For NaInS2 (R-3m), the aim is to locate the biaxial strain in the (0001) plane at which the density equals 3.928 g/cm³ within 0.008 g/cm³. The runs below were done with PET-MAD-S 1.6 in UPET 0.3.1. Calculations for this entry are available only at 0, +1, +2 and +3 %.

At 0 %, the starting point, the calculation yields 3.981 g/cm³.

So far the result is too high. It is known that stretching a crystal usually lowers its density, so +1 % is the natural next step, and it gives 3.929 g/cm³. With this the result falls inside the tolerance, so no further runs are needed.